## Tuning the mean nearest-neighbour distance of MgZnO2 (P3m1) by biaxial strain in the (11-20) plane

We looked for the biaxial strain in the (11-20) plane at which MgZnO2 (P3m1) has a mean nearest-neighbour distance of 1.964 Å, to within 0.001 Å, using PET-MAD-S 1.6 in UPET. Calculations could be set up at -1.5, -0.75, 0, +0.75 and +1.5 % and at no other settings.

The first run, at 0 %, gave 1.969 Å. Because stretching a crystal usually moves its atoms apart and the last result was too high, the next setting followed directly: −1.5 %. Its run gave 1.960 Å.

The last two runs, joined by a straight line, pointed to about −0.83 %. The next run was at −0.75 %, the nearest available setting, and gave 1.964 Å. The value was within the tolerance, so we stopped after three runs.

For reference, all runs are given below in the order in which they were performed.

| strain (%) | mean nearest-neighbour distance (Å) |
|---|---|
| 0 | 1.969 |
| −1.5 | 1.960 |
| −0.75 | 1.964 |